We seek, among 12 crystals that contain titanium, one with a mean nearest-neighbour distance of 2.55 Å (tolerance 0.02 Å). Candidates are calculated one by one with r2SCAN+rVV10 in VASP 6.6.1. The table gives the known mean atomic mass of each candidate.

```
candidate           mean atomic mass (u)
Ti2Nb2MoC5 (R-3m)                   43.8
BaTi2PbO6 (Amm2)                    53.6
ZrTiGe (P4/nmm)                     70.6
Ti3Te4 (R-3m)                       93.4
Ti3MoSi3Ge (Pmm2)                   49.6
TiNb (WC type)                      70.4
Zr2TiSi2 (P4/mbm)                   57.3
Ti3Cu (Cu3Au type)                  51.8
TiS2 (P6_3/mmc)                     37.3
Ti2WSe6 (C2/m)                      83.7
TiTeSe (P-6m2)                      84.8
ZrTiN2Cl2 (Pmm2)                    39.7
```

We are guided by earlier results for crystals that contain titanium: where the mean atomic mass is higher, the mean nearest-neighbour distance is mostly larger as well.

The first candidate is Ti3Cu. Its mean nearest-neighbour distance comes out at 2.79 Å. The result is too high, so a crystal with a lower mean atomic mass comes next: TiS2, with a mean atomic mass of 37.3 u. It gives 2.44 Å. A straight line through the last two results puts the target at a mean atomic mass of about 41.9 u. Of those left, Ti2Nb2MoC5 is nearest (43.8 u) and gives 2.19 Å. The result for Ti2Nb2MoC5 moved away from the target, against the rule of thumb, so the mean atomic mass is not all that counts. The search continues. Since the value falls short of the target, we choose a higher mean atomic mass: Ti3MoSi3Ge (49.6 u), which gives 2.56 Å. The result agrees with the target of 2.55 Å within the tolerance, so this is the crystal sought.